We look for a band gap of 3.8 eV, to within 0.1 eV, among 10 crystals of space group R-3, calculating the candidates one by one with PBE in GPAW 26.7.0. Before these calculations, the structures were relaxed with a different method, LDA. The table below lists the known mean atomic mass of each candidate.

| candidate | mean atomic mass (u) |
|---|---|
| Bi2S3 | 103 |
| Li2TiMoO6 | 25 |
| Cr2S3 | 40 |
| MgGeO3 | 29 |
| Ba6Na2TaBiO12 | 66 |
| Al2S3 | 30 |
| MgSnO3 | 38 |
| In2S3 | 65 |
| Li2NbBiO6 | 41 |
| MgSiO3 | 20 |

Previous results for crystals of space group R-3 point to a simple trend, in which those with a higher mean atomic mass mostly have a smaller band gap. The choice of candidates follows this trend.

In2S3 goes first, with a band gap of 0.8 eV. Too low, so we move to a lower mean atomic mass and try Li2TiMoO6 (25 u). Its result is 1.8 eV. Since this falls short, the next candidate should have a lower mean atomic mass. We take MgSiO3, with 20 u, and get 6.5 eV. After three runs, the search stops without finding the crystal. The rule behind the search places its mean atomic mass between 20 u and 25 u, and no candidate left untried has a value there. The nearest we came was Li2TiMoO6, with 1.8 eV.